The goal is the pressure that brings the density of TiO2 (P6_3/mmc) to 1.86 g/cm³, within 0.01 g/cm³. We calculate with PBEsol+U in SIESTA 5.4.2. A run is possible at 0, 2, 4, 6 and 8 GPa, and at no setting in between or beyond.

Starting at 2 GPa, the calculation gives 1.82 g/cm³. The current value is too low, and pressure raises the density. The search therefore continues with 6 GPa, where it finds 1.89 g/cm³. A straight line through the two latest runs hits the target at roughly 4.3 GPa. At 4 GPa, the nearest available setting, the result is 1.85 g/cm³. That meets the target: at 4 GPa, the result is 1.85 g/cm³.

The following table records all runs from this section in the order they ran.

\begin{tabular}{lr}
\hline
pressure (GPa) & density (g/cm³) \\
\hline
2 & 1.82 \\
6 & 1.89 \\
4 & 1.85 \\
\hline
\end{tabular}